## Search among crystals of three elements for a target band gap

The aim is to find, among 10 crystals of three elements, one with a band gap of 2.25 eV ± 0.10 eV. Candidates are calculated one by one with revPBE in GPAW. All structures had first been relaxed using r2SCAN.

The mean atomic mass of each candidate is already known. It is listed below.

\begin{tabular}{lrr}
\hline
candidate & structure & mean atomic mass (u) \\
\hline
CaGeO3 & R-3c & 32 \\
HfTi3O8 & C2/m & 38 \\
ScTaO4 & Cmc2\_1 & 48 \\
HfTa2C3 & P-3m1 & 96 \\
BaTiTe3 & P6\_3/mmc & 114 \\
CsAuCl3 & I4/mmm & 87 \\
GeSn2C & P-4m2 & 81 \\
TiSiGe & Fdd2 & 50 \\
Pd6Si2Ge & P-6 & 85 \\
BaTiF6 & P2/m & 37 \\
\hline
\end{tabular}

Earlier data on crystals of three elements show a trend. A higher mean atomic mass mostly comes with a smaller band gap.

HfTa2C3 is calculated first. The band gap is 0.00 eV. The result falls short of the target. We move to ScTaO4, with a lower mean atomic mass of 48 u, and get 3.67 eV. The result exceeds the target. We move to GeSn2C, with a higher mean atomic mass of 81 u, and get 0.00 eV. Too low. Next is TiSiGe, whose mean atomic mass is lower at 50 u. The result is 0.00 eV. The search stopped after four runs. According to the results and the search rule, the wanted mean atomic mass lies between 48 u and 50 u. No untried candidate has a mean atomic mass in this range. The closest result was 3.67 eV, for ScTaO4.